Which of the crystals that contain carbon has the band gap I was after

Which of 8 crystals that contain carbon has a band gap of 4.796 eV, within 0.100 eV? I worked through them one at a time with PBE0 calculations in VASP 6.6.1. For the structures I used HSE06+D3 relaxations done in advance, with a different method from the one used here. I started from the mean atomic mass, which is known for all candidates:

```
candidate  structure  mean atomic mass (u)
CO2             Pnma                    15
H4CSN2        Pmc2_1                    10
H4CN2O          Pnma                     8
CS2             Pnma                    25
TeH4CN2         Pnma                    21
Se2C            Pnma                    57
Te2C            Pnma                    89
H4SeCN2       Pmc2_1                    15
```

In earlier results for crystals that contain carbon, the ones with a higher mean atomic mass mostly had a smaller band gap, which is what I used here.

1. First I calculated Se2C and got 3.923 eV.
2. The value is too low, so CS2 is tried next for its lower mean atomic mass of 25 u. It gives 4.888 eV.

This crystal is the one I was searching for.